The question is which of 12 films that contain rubidium has an ionisation energy of 6.16 eV, within 0.20 eV. I calculated the ionisation energy with HSE06@PBE in GPAW, one candidate at a time. The atomic positions and cells were relaxed with PBE first, and the calculations here were run on those structures. Earlier calculations give the following band gap for the candidates:

```
candidate	crystal structure	film	band gap (eV)
RbClO3(11-20)	R3m	12.1 Å	6.625
RbKGeF6(11-20)	P3m1	11.7 Å	7.599
RbAuBr3(010)	C2/m	7.5 Å	2.196
RbKCl2(110)	P4/mmm	13.1 Å	6.006
RbH(001)	rock salt	6.0 Å	3.632
Cs3RbAg2Au6Se6(010)	–	11 Å, Ag at the surface	1.905
CsRbS(111)	–	9 Å, Cs at the surface	2.355
CsRbPtCl6(110)	F-43m	7.4 Å	3.575
Cs4RbF5(010)	C2/m	6.4 Å	5.767
CsRbH2(11-20)	R-3m	11.0 Å	2.952
CsRbI2(11-20)	R-3m	5.4 Å	4.599
RbAlO2(010)	Pna2_1	8.0 Å	4.343
```

For films that contain rubidium, earlier results suggest that those with a larger band gap mostly have a higher ionisation energy too. That helps narrow down which candidate to try.

CsRbS(111) comes first, at 3.19 eV.

That's below the target. Next is Cs4RbF5(010), whose band gap is larger at 5.767 eV, and it gives 6.63 eV.

That's above the target. Next is CsRbI2(11-20), whose band gap is smaller at 4.599 eV, and it gives 6.11 eV.

It's within the tolerance, so this is the one. Total: three runs.